## Search over the pressure for a target mean nearest-neighbour distance of Li2MoGeO6 (R-3)

The pressure at which the mean nearest-neighbour distance of Li2MoGeO6 (R-3) reaches 1.9059 Å, within 0.0010 Å, is sought by calculations with PET-OMAD-S in UPET 0.3.1. Calculations are available for 0, 2, 4, 6 and 8 GPa only.

The first calculation, at 4 GPa, results in 1.8911 Å.

So far the value is too low. 0 GPa is tried next, since pressure usually brings the atoms closer together. It gives 1.9061 Å. This is within the tolerance, and the search is ended.